**Which pressure gives Si2N2O (Cmc2_1) the wanted mean nearest-neighbour distance**

The target is a mean nearest-neighbour distance of 1.6603 Å for Si2N2O (Cmc2_1), within 0.0010 Å, and the setting to find is the pressure. The runs used PET-OMAD-S in UPET 0.3.1. We can only run the calculations at 0, 5, 10 and 15 GPa.

The first setting is 0 GPa. The result is 1.6712 Å. The value so far is too high. Since pressure usually brings the atoms closer together, the next run was 10 GPa, which gave 1.6580 Å. The results at 0 GPa and 10 GPa bracket the target. At 5 GPa, between them, the value is 1.6636 Å. There is no setting that meets 1.6603 Å within the tolerance. The results for the neighbouring settings 5 GPa and 10 GPa lie on either side of it, and neither is close enough. 10 GPa is the closer one, at 1.6580 Å. Joining the two results with a straight line gives about 7.9 GPa for the target.